**GaBN2 (P3m1): matching a target density by varying the biaxial strain in the (0001) plane**

The question was at which biaxial strain in the (0001) plane the density of GaBN2 (P3m1) reached 5.179 g/cm³, within 0.020 g/cm³. We answered it with PBEsol calculations in Quantum ESPRESSO 7.5. The answer had to come from runs at -2, -1, 0, +1 and +2 %. Those were the only settings allowed.

The search began at 0 %, which gave 5.261 g/cm³. The current value was too high. The next step followed from the fact that stretching a crystal usually lowers its density. We chose +1 %. It gave 5.173 g/cm³. That met the tolerance. The search was over after two runs. Interpolating between the runs, exactly 5.179 g/cm³ would have been reached at about +0.93 %.